Finding the right biaxial strain in the (001) plane for a target density of GaIn3N4 (Cm)

Using PBE in the unnamed plane-wave code, we search for the biaxial strain in the (001) plane that gives GaIn3N4 (Cm) a density of 6.523 g/cm³, within a tolerance of 0.020 g/cm³. Calculations can be done at -2.4, -1.2, 0, +1.2 and +2.4 % and at no other settings.

A first run at -1.2 % comes out at 6.627 g/cm³. The current value is too high. From physics, stretching a crystal usually lowers its density, so the search moves on to 0 %. The result is 6.536 g/cm³. This is within the tolerance, and no further runs are needed.